The pressure at which GaAl3N4 (Pm-3m) reaches a given maximum zone-centre phonon frequency without LO shift

The question here is what pressure brings the maximum zone-centre phonon frequency without LO shift of GaAl3N4 (Pm-3m) to 709 cm⁻¹, within 2 cm⁻¹. Runs with PBEsol in VASP are used to find it. Within this data set, results can only be looked up at 0, 3, 6, 9 and 12 GPa.

The search starts at 0 GPa, where the result is 676 cm⁻¹. The search started at one end of the available settings. That first value is too low, so the remaining candidates all lie on one side, and 3 GPa comes next. Its result is 687 cm⁻¹. Following a straight line through the two most recent runs, the target would be met at roughly 9.0 GPa. At 9 GPa, the nearest setting, the result is 708 cm⁻¹. That lies close enough to the target of 709 cm⁻¹, so no further runs are needed.